The aim is to identify, among 12 crystals of space group P3m1 that contain nitrogen, a crystal whose elastic constant C44 is 183 GPa within 6 GPa. Calculations with PET-OMAD-S in UPET 0.3.1 are performed on one candidate at a time. For each candidate the formation energy is known from prior calculations, as set out below.

\begin{tabular}{lr}
\hline
candidate & formation energy (eV/atom) \\
\hline
ZrHfNbN3 & -1.70 \\
Hf5TaCN5 & -1.67 \\
Ga2InN3 & -0.34 \\
AlIn5N6 & -0.20 \\
AlB2PN2 & -0.67 \\
HfTaVN3 & -1.38 \\
GaIn2N3 & -0.15 \\
YGaBiN3 & -0.37 \\
NbVCN & -0.79 \\
CsAu3IN & 0.10 \\
Al2Ga4PN5 & -0.73 \\
Al2Ga3BN6 & -0.84 \\
\hline
\end{tabular}

In crystals of space group P3m1 that contain nitrogen, a higher formation energy has usually been associated with a lower elastic constant C44. This observation, limited to crystals of space group P3m1 that contain nitrogen, guides the order in which candidates are examined. The first calculation concerns CsAu3IN and yields an elastic constant C44 of 7 GPa. This result is too low, so a crystal with a lower formation energy is taken next: HfTaVN3, whose formation energy is −1.38 eV/atom. It gives 186 GPa. The result matches the target of 183 GPa, so this crystal is the one sought, found after two runs.